The target is a Young's modulus of 78.21 GPa within 4.00 GPa. Candidates are 14 crystals of two elements, calculated successively with r2SCAN+D3(BJ) in VASP. Previously calculated volumes per atom of the candidates are given below.

| candidate | volume per atom (Å³) |
|---|---|
| InSb (zinc blende) | 34.7 |
| BiSb7 (R3m) | 31.4 |
| Sr2Si (antifluorite) | 36.4 |
| RuSe2 (CdI2 type) | 19.3 |
| AlAs (Pa-3) | 20.8 |
| ZrSe2 (CdI2 type) | 25.5 |
| TiTe2 (P6_3/mmc) | 27.8 |
| HgSe (Pnma) | 27.4 |
| PbO2 (rutile) | 14.1 |
| InP (zinc blende) | 25.4 |
| CdSe (wurtzite) | 28.5 |
| LuIn3 (Cu3Au type) | 23.4 |
| NiO2 (P6_3mc) | 9.7 |
| Sb2Te3 (R-3m) | 32.7 |

Guided by earlier results, in which crystals of two elements with a larger volume per atom mostly show a lower Young's modulus, the search proceeds accordingly. We start with NiO2, whose Young's modulus comes out as 128.12 GPa. The value is too high. AlAs, with a larger volume per atom (20.8 Å³), gives 125.61 GPa. To lower the result, the next candidate has a larger volume per atom: BiSb7 at 31.4 Å³, yielding 62.65 GPa. Joining the last two results by a straight line gives a volume per atom of about 28.8 Å³ for the target. CdSe, with 28.5 Å³, is nearest and gives 39.76 GPa. CdSe departs from the expected trend, moving away from the target. Factors beyond the volume per atom matter, and the search continues. To raise the result, the next candidate has a smaller volume per atom: LuIn3 at 23.4 Å³, yielding 76.33 GPa. This crystal is the one sought, and the search ends.